Target: strain normal to the plane of Mg2In2O5 (P6_3/mmc) equal to −2.06 % within 0.20 %, varying biaxial strain in the (11-20) plane. Method r2SCAN, code VASP. The setting can only take the values -2, -1, +1 and +2 %.

First run, at +1 %: −1.01 %.

The value so far is too high. Since a crystal that is stretched in a plane usually gets thinner across it, the next setting to try is +2 %, which gives −1.94 %.

That is within the tolerance of the target, so the search stops here after two runs.